We search 14 crystals that contain antimony for one with a volume per atom of 28.01 Å³, within 0.80 Å³. Each candidate is calculated in turn with PET-OMat-S+D3(BJ) in UPET. We already know the mean atomic mass of all candidates. It is listed here.

| candidate | structure | mean atomic mass (u) |
|---|---|---|
| In4BSb2P3 | Cm | 80.65 |
| Sb2TeSe2 | C2/m | 105.81 |
| CsHgSb | P6_3/mmc | 151.75 |
| Ga2B2Sb2AsP | Pm | 63.81 |
| Bi3Sb3Te3Se4S2 | P1 | 117.00 |
| Al3Ga2InSb6 | C2 | 88.81 |
| Ga5SbAsP3 | P1 | 63.82 |
| BiSb7Te12 | R3m | 129.62 |
| Ga3SbAs2 | I-4m2 | 80.13 |
| InNi2SbO6 | R3 | 45.00 |
| BiSb3Te6 | Cm | 133.99 |
| ScSbSe3 | Pnma | 80.73 |
| In2SbI | P6_3mc | 119.58 |
| Al4SbAs2P | P-42m | 51.31 |

In earlier results for crystals that contain antimony, a higher mean atomic mass usually came with a larger volume per atom. The search makes use of this.

The first candidate is InNi2SbO6, and its volume per atom comes out as 11.27 Å³. The result is below the target. Next is Bi3Sb3Te3Se4S2, with a higher mean atomic mass of 117.00 u, which gives 28.46 Å³. This crystal is the one we were looking for.